The aim was to find the thickness of a film with (110) faces for which AlAs (zinc blende) has a minimum direct gap of 1.42 eV, to a tolerance of 0.05 eV. Calculations were carried out with PBEsol in VASP. Runs are available at 6, 10, 14.1 and 18.1 Å and at no other settings.

At 10 Å, the initial run gave a value of 1.22 eV. With the value too low and only one run available, the direction was uncertain, so a second calculation was carried out at 6 Å. It gave 0.52 eV.

Since the change was in the wrong direction, the next run was placed on the other side, at 14.1 Å, which yielded 1.32 eV. The value moved towards the target without reaching it. A further calculation at 18.1 Å returned 1.45 eV. The result is within the tolerance, and no further runs were needed. In total the search took four runs.